## Tuning the band gap of ZnF2 (rutile) by pressure

The question is at which pressure the band gap of ZnF2 (rutile) reaches 3.657 eV, within 0.005 eV. I answer it with AM05 calculations in Quantum ESPRESSO. The set of settings I can compute is fixed to 0, 3, 6, 9 and 12 GPa, and no other setting can be checked.

I begin with a run at 0 GPa and obtain 3.605 eV. Because the starting setting was already at the edge of the range and its result was too low, the search can only move in one direction. I take 6 GPa and obtain 3.645 eV. I estimate the target at about 7.8 GPa with a straight line through the previous two runs. Running at 9 GPa, the nearest setting, I obtain 3.672 eV. Between 6 GPa and 9 GPa there is no further setting to try, and the target of 3.657 eV falls between their results. Neither is within the tolerance. Closest: 6 GPa, giving 3.645 eV. Linear estimate for the target: about 7.3 GPa.